Here 11 crystals of space group C2/m that contain oxygen are checked one at a time for a density of 6.21 g/cm³, to within 0.10 g/cm³, using PBE in GPAW 26.7.0. The table below gives the mean atomic mass of each candidate, which is known beforehand.

| candidate | mean atomic mass (u) |
|---|---|
| ZnCd5O6 | 60.3 |
| Bi4PBrO4 | 101.1 |
| NaLi2Co3O6 | 25.8 |
| Ba2TaBiO6 | 76.1 |
| Mg4SiSnO8 | 26.6 |
| Na2LiCo3O6 | 27.1 |
| Mg3ZnCd2O6 | 38.3 |
| La4Y2O9 | 58.5 |
| Bi4PIO4 | 105.8 |
| Bi4PClO4 | 96.6 |
| TaAlO4 | 45.3 |

We can use a trend seen before in crystals of space group C2/m that contain oxygen: a higher mean atomic mass mostly comes with a higher density. It points to the next candidate.

Candidate one is Bi4PBrO4, which gives 8.46 g/cm³.

That is too high, so next is a crystal with a lower mean atomic mass. This is La4Y2O9, at 58.5 u, and it gives 6.17 g/cm³.

Found it after two runs. The search ends.